At which pressure does the volume per atom of BaS (rock salt) come to 30.5 Å³, within 0.2 Å³? We answered this with rSCAN calculations in GPAW. Only 0, 2, 4 and 6 GPa are available as settings for the runs.

Starting at 0 GPa, we obtain 33.3 Å³.

The current result is too high. Because pressure lowers the volume per atom, the search moved to 2 GPa, which gave 31.9 Å³.

The linear estimate is 4.0 GPa. The nearest setting we can use is 4 GPa. It gives 30.8 Å³.

The value moved toward the target but did not reach it. The next run, at 6 GPa, gives 29.9 Å³.

No available setting reaches 30.5 Å³ within the tolerance. The two neighbouring settings 4 GPa and 6 GPa give results on either side of it. Of these, 4 GPa is closer, with 30.8 Å³. Linear interpolation places the target at about 4.7 GPa.

All runs described above are collected in the following table, in order.

| pressure (GPa) | volume per atom (Å³) |
|---|---|
| 0 | 33.3 |
| 2 | 31.9 |
| 4 | 30.8 |
| 6 | 29.9 |